Which of the 15 crystals that contain magnesium has a formation energy of −2.428 eV/atom, within 0.100 eV/atom, is found by calculating candidates in turn with r2SCAN+rVV10 in the unnamed plane-wave code.

For each candidate, the volume per atom is already available from previous calculations:

| candidate | structure | volume per atom (Å³) |
|---|---|---|
| Ba4MgZr5O15 | Cmmm | 14.487 |
| Mg3SnO | Pm-3m | 16.277 |
| MgSnSe2 | P-6m2 | 32.741 |
| Mg3ZnO4 | R-3m | 9.332 |
| MgCdPb2O4 | I4mm | 17.518 |
| MgZn3Cd2Se3S3 | P31m | 23.212 |
| Mg2Zn3CdO6 | R3 | 12.338 |
| MgPbSe2 | P-6m2 | 33.169 |
| NaMgF3 | cubic perovskite | 11.618 |
| MgCd3Cu2O6 | P31m | 13.675 |
| Mg3TeO6 | R-3 | 10.931 |
| MgSiAs2 | I-42d | 23.195 |
| Ca3MgO4 | P4/mmm | 12.715 |
| MgMoPb2O6 | I4/m | 12.445 |
| MgHfAl2O6 | R32 | 9.292 |

In earlier results for crystals that contain magnesium, the volume per atom and the formation energy mostly rise together: a larger volume per atom, a higher formation energy. This trend guides the search among the candidates.

The first candidate is MgHfAl2O6. Its formation energy comes out at −3.299 eV/atom. To raise the result, Mg3SnO is taken next, with a larger volume per atom of 16.277 Å³. It gives −1.172 eV/atom. A line through the last two points meets the target at a volume per atom of about 12.152 Å³. Mg2Zn3CdO6, with 12.338 Å³, lies closest and yields −1.991 eV/atom. The linear estimate from the last two results is a volume per atom of about 10.236 Å³. The closest remaining candidate is Mg3TeO6, at 10.931 Å³, which gives −2.398 eV/atom. The result is within the tolerance, so this is the crystal that was looked for.